### Finding the share of Ga replaced by Al that gives Ga2CdS4 (I-4) a wanted density

We want the density of Ga2CdS4 (I-4) to be 3.211 g/cm³, within 0.040 g/cm³, and vary the share of Ga replaced by Al to get there. The calculations use SevenNet-0 in SevenNet. The calculations are limited to 0, 25, 50, 75 and 100 %, and no other settings are possible.

A first calculation at 0 % gives 3.815 g/cm³. First run: extreme setting, value too high. Only the settings on one side remain, so 25 % comes next. Result: 3.607 g/cm³. The linear estimate from the last two runs is about 73 %. The nearest setting that can be used is 75 %. It gives 3.196 g/cm³. Since this lies within the tolerance, the setting is accepted and the search ends.